We search for the biaxial strain in the (110) plane that brings the density of CdO (rock salt) to 8.26 g/cm³, allowing 0.01 g/cm³, using r2SCAN in GPAW. Calculations can be done at -1, 0, +1 and +2 % only, which sets the resolution of the answer.

The search begins at 0 %, which gives 8.18 g/cm³.

Setting -1 % is tried next and gives 8.26 g/cm³. The choice follows from the last result being too low, since stretching a crystal usually lowers its density. That meets the target of 8.26 g/cm³ within the tolerance. The search ends after two runs.